Here we search 14 crystals of space group Pmn2_1 that contain oxygen for one with a Young's modulus of 150.64 GPa, accepting a deviation of 8.00 GPa. The calculations, made one candidate at a time, use SevenNet-l3i5 in SevenNet.

Before we begin, it is helpful to see the volume per atom of each candidate. The values in the table come from earlier calculations.

| candidate | volume per atom (Å³) |
|---|---|
| SrSn2PbO6 | 13.911 |
| ZrGeO4 | 11.522 |
| TiTaO4 | 11.549 |
| YTaO4 | 22.419 |
| PbSO4 | 15.799 |
| ScTaO4 | 19.911 |
| Ca2Zr2SO5 | 14.886 |
| Zr2SO3 | 12.338 |
| SrRu2PbO6 | 12.665 |
| BaSrZr2O6 | 14.880 |
| SrIr2PbO6 | 12.827 |
| ZrNbO4 | 12.828 |
| TiNbO4 | 11.483 |
| TiSiO4 | 9.348 |

Within crystals of space group Pmn2_1 that contain oxygen, earlier results show that the Young's modulus is mostly lower when the volume per atom is larger. This observation guides the choice that follows. We begin with ScTaO4. Its Young's modulus comes out as 67.41 GPa. The result lies below the target. We therefore turn to PbSO4, which has a smaller volume per atom of 15.799 Å³, and obtain 42.16 GPa. This is a step in the wrong direction, although the rule of thumb suggested otherwise. The volume per atom is clearly not all that counts, as the case of PbSO4 shows. Since the value is too low, the next candidate should have a smaller volume per atom. We take TiNbO4 (11.483 Å³) and find 214.61 GPa. If we draw a straight line through the last two results, we expect the target near a volume per atom of 13.084 Å³. The closest remaining crystal is ZrNbO4 (12.828 Å³), which yields 173.54 GPa. The last two results define a straight line, which reaches the target at a volume per atom of approximately 13.578 Å³. The remaining candidate nearest to this is SrSn2PbO6, with 13.911 Å³, and it gives 174.79 GPa. The value for SrSn2PbO6 lies further from the target than before, so the volume per atom cannot be the only consideration. We nevertheless continue with the search. Since the value is too high, the next candidate should have a larger volume per atom. We take Ca2Zr2SO5 (14.886 Å³) and find 153.19 GPa. Since the value lies within the tolerance, this is the crystal we set out to find. In total the search required six runs.